### Finding the biaxial strain in the (010) plane that gives Ca2SiO4 (Pnma) a chosen density

The question here is at which biaxial strain in the (010) plane the density of Ca2SiO4 (Pnma) reaches 2.91 g/cm³, within 0.01 g/cm³. We answer it with rigid-ion Morse calculations in LAMMPS. Keep in mind that runs are possible only at -1.2, 0, +1.2 and +2.4 %, and at no other setting.

At 0 %, our first calculation comes out at 2.95 g/cm³. The result is too high. It helps to recall that stretching a crystal usually lowers its density. Following that, we try +2.4 %, which gives 2.87 g/cm³.

Putting a straight line through the last two results puts the target at roughly +1.2 %. The closest setting is +1.2 %, and there we get 2.91 g/cm³. That is within the tolerance, and the search stops after three runs.

Every run mentioned so far appears in the table below, earliest first.

```
strain (%)  density (g/cm³)
0                      2.95
2.4                    2.87
1.2                    2.91
```